The density of TiSi2 (Fddd) is to be brought to 4.15 g/cm³, within 0.01 g/cm³. The required strain along [010] under uniaxial stress is found by runs with r2SCAN, done in the unnamed code. Runs are possible only at -1.5, -0.75, 0, +0.75 and +1.5 %.

A first run at -1.5 % gives 4.18 g/cm³. The present value is too high. The side to search is set by a known relation: stretching a crystal usually lowers its density. Accordingly 0 % is used. It yields 4.12 g/cm³. By a linear estimate, about -0.75 % is needed. This is rounded to -0.75 %. There, 4.15 g/cm³ is obtained. The tolerance is met, so no further runs are needed.

For reference, the runs are tabulated below in the sequence in which they were performed.

```
strain (%),density (g/cm³)
-1.5,4.18
0,4.12
-0.75,4.15
```